### Finding the pressure that gives HfPbSO2 (Pmm2) a chosen lattice parameter c

We searched for the pressure that gave HfPbSO2 (Pmm2) a lattice parameter c of 4.030 Å, within 0.005 Å. The calculations used PBEsol in VASP. Runs were possible only at 0, 4, 8, 12 and 16 GPa.

We started at 4 GPa. The result was 4.058 Å. We had a value that was too high. The physics was clear: pressure usually shortens the lattice parameters. So 12 GPa came next. Its result was 4.007 Å.

We drew a straight line through the last two results. It hit the target near 8.4 GPa. We ran the closest setting, 8 GPa, and got 4.031 Å. This lay within the tolerance of the target, so we stopped.